Using SevenNet-l3i5 as run in SevenNet 0.13.0, calculations are performed for Ti7NiSi8 (Pm) at several values of the biaxial strain in the (001) plane until its in-plane stress lies within 0.60 GPa of 2.61 GPa. The calculations are possible at the settings -2.4, -1.2, +1.2 and +2.4 % and at no others.

The first calculation, at -1.2 %, gives -3.28 GPa. More stretching needs more tensile stress, as is known from physics. With the current value too low, this fixes the side on which the next setting lies, and +1.2 % was therefore run. Its result was 2.87 GPa. The value now agrees with the target of 2.61 GPa within the tolerance, and the search is complete after two runs. If the results are interpolated, the setting for exactly 2.61 GPa comes out at roughly +1.10 %.